### Finding the biaxial strain in the plane normal to [111] that gives Ir (fcc) a chosen volume per atom

The aim is to find the biaxial strain in the plane normal to [111] at which Ir (fcc) has a volume per atom of 14.08 Å³, within 0.04 Å³. Each run is a PBE calculation in the unnamed plane-wave code. Runs can only be done at -2.5, -2.08, -1.67, -1.25, -0.83, 0, +0.83, +1.25, +2.08 and +2.5 %.

Starting at -1.25 %, the calculation gives 14.24 Å³. The current result is too high, and stretching a crystal usually gives it more volume. The search therefore continues with -1.67 %, which gives 14.15 Å³.

Drawing a straight line through the last two results puts the target near -2.00 %. The next run is at -2.08 %, the nearest setting available, and gives 14.06 Å³. With 14.06 Å³ at -2.08 %, the target of 14.08 Å³ is met. In total, three runs were made.